The aim here is a density of 6.71 g/cm³ for LaAlO3 (cubic perovskite), accurate to 0.01 g/cm³, and the setting to vary is the biaxial strain in the (001) plane. All runs use PBEsol in VASP 6.6.1. It is worth stating the constraint explicitly: the only settings available for runs are -1.5, -0.75, 0, +0.75 and +1.5 %.

The first run, at -1.5 %, gives 6.75 g/cm³. The value so far is too high. Since stretching a crystal usually lowers its density, the next setting should lie on the side this indicates, and so we take 0 %, which gives 6.62 g/cm³.

Treating the last two runs as lying on a straight line, the target falls at about -1.04 %. At -0.75 %, the nearest available setting, we find 6.69 g/cm³. Between the neighbouring settings -1.5 % and -0.75 % the result passes the target of 6.71 g/cm³, yet neither run falls within the tolerance. The best we have is -0.75 %, which gives 6.69 g/cm³. If we interpolate linearly, the target corresponds to about -1.00 %.